The goal is the biaxial strain in the (10-10) plane at which Al4Ni3Cu2Pt (P3m1) has a mean nearest-neighbour distance of 2.419 Å, to within 0.001 Å. Each run uses PET-OMat-S in UPET 0.3.1. Calculations can be done for -0.5, 0, +0.5 and +1 % and for no other setting.

Start at -0.5 %. This gives 2.403 Å. The value so far is too low. Since stretching a crystal usually moves its atoms apart, the next setting is +0.5 %. It gives 2.415 Å. A straight line through the last two results points to +0.83 %. The nearest setting we can use is +1 %. It gives 2.419 Å. That is within the tolerance, so no further run is needed. Total: three runs.